### Finding the strain along [11-20] under uniaxial stress at which Ga7InSe7S (P3m1) reaches a given minimum direct gap

Which strain along [11-20] under uniaxial stress gives Ga7InSe7S (P3m1) a minimum direct gap of 0.81 eV, within 0.01 eV? Runs with revPBE+D3(BJ) in CP2K settle the question. Before these calculations, the structures had been relaxed with PBE+D3(BJ). Calculations are available only at the following settings: -1, 0, +1 and +2 %.

Starting at +2 %, the value comes out as 0.65 eV. Since the first run sat at the edge of the available settings and fell short, the next run uses +1 % from the remaining side. The result is 0.73 eV. The last two runs, joined by a straight line, meet the target at about 0.0 %. The run at 0 %, the nearest available, gives 0.81 eV. The target of 0.81 eV is thus met within the tolerance, and the search stops here.